### Search among crystals of space group P4/mmm for a given mean nearest-neighbour distance

Among 14 crystals of space group P4/mmm, one with a mean nearest-neighbour distance of 3.167 Å, within 0.040 Å, is to be found. Candidates are calculated one at a time with revPBE+D3(BJ) in CP2K. The mean atomic mass of each candidate is already known and is listed below.

\begin{tabular}{lr}
\hline
candidate & mean atomic mass (u) \\
\hline
CsPbI2Br & 135 \\
InPbS2 & 97 \\
Cs2LiInCl6 & 60 \\
Ba2SbI & 131 \\
InPbO2 & 89 \\
Rb2SnPbI6 & 126 \\
InPbTe2 & 144 \\
MgHgS2 & 72 \\
AgBiSe2 & 119 \\
GaAlN2 & 31 \\
Rb2SnPbBr6 & 98 \\
SrCa & 64 \\
Cs2LiInBr6 & 87 \\
Cs2LiSbBr6 & 87 \\
\hline
\end{tabular}

Among crystals of space group P4/mmm, a higher mean atomic mass has mostly gone with a larger mean nearest-neighbour distance in earlier results. The choice is guided by this.

The first candidate is InPbS2, with a mean nearest-neighbour distance of 2.881 Å. The value lies below the target. A higher mean atomic mass is therefore sought, and AgBiSe2, at 119 u, gives 2.841 Å. Against the rule of thumb, AgBiSe2 moved the result away from the target. Clearly the mean atomic mass is not the only factor, and the search goes on. Since the last value falls short of the target, a candidate with a higher mean atomic mass is chosen. InPbTe2 (144 u) gives 3.151 Å. This crystal meets the target. The search was completed in three runs.